At what strain along [0001] under uniaxial stress is the volume per atom of CaMg2Bi2 (P-3m1) equal to 29.92 Å³, within 0.04 Å³? r2SCAN+D3(BJ) calculations in VASP 6.6.1 give the answer. Calculations can be done at -1.5, 0, +1.5 and +3 % and at no other setting.

Starting at 0 % gives 29.61 Å³. So far the result is too low. Because stretching a crystal usually gives it more volume, the search moves to +3 %, which gives 30.18 Å³. A linear estimate from the last two runs puts the target near +1.6 %. The closest setting, +1.5 %, gives 29.90 Å³. This meets the target of 29.92 Å³ within the tolerance, and the search ends after three runs.